Which of 10 crystals that contain bromine has a volume per atom of 39.7 Å³, within 0.9 Å³? The volume per atom is calculated with PET-OMat-S in UPET, one candidate at a time.

The table below gives the known mean atomic mass of each candidate.

<table>
<tr><th>candidate</th><th>structure</th><th>mean atomic mass (u)</th></tr>
<tr><td>CsPbBr3</td><td>I4/mcm</td><td>116.0</td></tr>
<tr><td>Cs4Cd3PbBr12</td><td>Im-3m</td><td>101.7</td></tr>
<tr><td>TiBr2</td><td>fluorite</td><td>69.2</td></tr>
<tr><td>Ni2PBr</td><td>P-4m2</td><td>57.1</td></tr>
<tr><td>LaBrCl2</td><td>Pm</td><td>72.4</td></tr>
<tr><td>Cs2Ge2I3Br3</td><td>Pmmm</td><td>103.1</td></tr>
<tr><td>Ti2SnBrN3</td><td>P4/mmm</td><td>48.1</td></tr>
<tr><td>SnIBr</td><td>P4/nmm</td><td>108.5</td></tr>
<tr><td>MoSBr</td><td>F-43m</td><td>69.3</td></tr>
<tr><td>Ca6As3Br2Cl</td><td>P31m</td><td>55.0</td></tr>
</table>

In earlier results for crystals that contain bromine, the volume per atom is mostly larger when the mean atomic mass is higher. This relation is used to select the next candidate.

For TiBr2, the first candidate, the volume per atom comes out as 24.8 Å³. The value lies below the target, so Cs2Ge2I3Br3, whose mean atomic mass is higher at 103.1 u, is calculated next. It gives 39.6 Å³. This crystal therefore meets the criterion, and the search stops after two runs.